Runs with PET-OMat-S in UPET determine at which share of Ti replaced by Hf the lattice parameter c of Ti5Ta3Si8 (Pmm2) equals 9.7317 Å, within 0.0100 Å. Our setup supports runs at 0, 20, 60, 80 and 100 % only.

We start at 80 % and obtain 9.7120 Å. The first result falls short of the target, but one point does not fix the direction. A run at 60 % gives 9.4624 Å.

Since the last step led away from the target, the next run goes to the opposite side, at 100 %, and returns 9.7372 Å. That is within the tolerance, which ends the search after three runs. Between the runs, exactly 9.7317 Å corresponds to about 95.6 % by interpolation.